### Which biaxial strain in the (001) plane brings CoCu4IrWMo (Amm2) to the desired in-plane stress

The task was to determine the biaxial strain in the (001) plane that brings the in-plane stress of CoCu4IrWMo (Amm2) to -2.89 GPa within 0.30 GPa. I used PBEsol in VASP for this. The calculations can only be carried out at -1, -0.5, +0.5 and +1 %, so the answer is limited to these settings.

At +0.5 %, the first calculation gave 1.59 GPa. With the result too high, I relied on the fact that more stretching needs more tensile stress. That points towards -1 %, which gave -3.05 GPa. As this is within the tolerance, no further runs were needed. The search took two runs in total. An interpolation between the runs puts the setting for exactly -2.89 GPa at about -0.948 %.